Finding the pressure that gives Ba2ZrTiO6 (P4/mmm) the wanted minimum direct gap

Question: at which pressure does Ba2ZrTiO6 (P4/mmm) reach a minimum direct gap of 3.762 eV, to within 0.009 eV? The answer comes from HSE03 calculations run in the unnamed code. The crystal structures were relaxed with PBEsol before these calculations. Keep in mind that results exist only at 0, 4, 8, 12 and 16 GPa.

At 0 GPa, the first result is 3.632 eV.

At the end of the range, the first run gave a value that is too low. That leaves settings on one side only. Next is 8 GPa, which gives 3.759 eV.

This is close enough to the target of 3.762 eV, and the search ends after two runs.